The biaxial strain in the (100) plane at which Mg2AlCuSe4 (I-42m) has a density of 4.113 g/cm³ (tolerance 0.007 g/cm³) is determined from a series of SOGGA calculations with VASP 6.6.1. Calculations are available only at -3, -1.5, 0, +1.5 and +3 %.

The first run, at 0 %, gives 4.027 g/cm³.

It is known that stretching a crystal usually lowers its density. As the value so far is too low, the search continued with -3 %. The result was 4.111 g/cm³.

This satisfies the tolerance for the target value 4.113 g/cm³, and the search ends after two runs.